### Selecting from crystals of three elements a crystal with a chosen mean nearest-neighbour distance

We now seek, among 13 crystals of three elements, a crystal with a mean nearest-neighbour distance of 2.7011 Å, allowing 0.0300 Å. The mean nearest-neighbour distance is obtained with r2SCAN+D3(BJ)-ATM+SOC in the unnamed code for one candidate after another. The following table lists the known mean atomic mass of every candidate.

| candidate | mean atomic mass (u) |
|---|---|
| ZnBeSe2 (R3m) | 58.08 |
| LuVO4 (I4_1/amd) | 48.32 |
| MoTeS (P6_3mc) | 85.20 |
| HgZnTe2 (R3m) | 130.29 |
| PtSn3S8 (P-3m1) | 67.31 |
| GaIrO4 (I4_1md) | 54.32 |
| PtSO (P4/nmm) | 81.05 |
| Pt3SnS8 (P-3m1) | 80.04 |
| LiYGe (P6_3mc) | 56.16 |
| Hf4CN2 (I-4m2) | 107.71 |
| V2GaC (P6_3/mmc) | 45.90 |
| TaNb2N3 (R32) | 68.13 |
| LaCuO2 (R-3m) | 58.61 |

In earlier results for crystals of three elements, the crystals whose mean atomic mass is higher mostly have a mean nearest-neighbour distance that is larger. This trend guides the choice.

The first candidate is Pt3SnS8, whose mean nearest-neighbour distance comes out as 2.4074 Å. Too low. Following the rule of thumb, we choose Hf4CN2, whose mean atomic mass of 107.71 u is higher, and find 2.2345 Å. Against expectation, Hf4CN2 ends up further from the target. The mean atomic mass is a guide, not a law, and the search continues. Since the value is too low, the next candidate is HgZnTe2, with a higher mean atomic mass of 130.29 u. Its result is 2.6857 Å. This crystal is therefore the one we were looking for.